### The minimum direct gap of MoSe2 (single layer) as a function of biaxial strain in its plane

The question for MoSe2 (single layer) is which biaxial strain in its plane puts its minimum direct gap at 1.42 eV, allowing 0.02 eV either way. We find out with r2SCAN calculations in GPAW. Only the settings -2, -1, 0, +1 and +2 % were available for the calculations.

The first run, at 0 %, gives 1.51 eV. That is too high, and one run does not tell us which way to go, so a second run follows at +2 %. It gives 1.33 eV. Drawing a straight line through the last two results, we expect the target at about +1.0 %. The nearest setting we can use is +1 %. It gives 1.42 eV. Since the result now agrees with the target within the tolerance, no further runs are needed.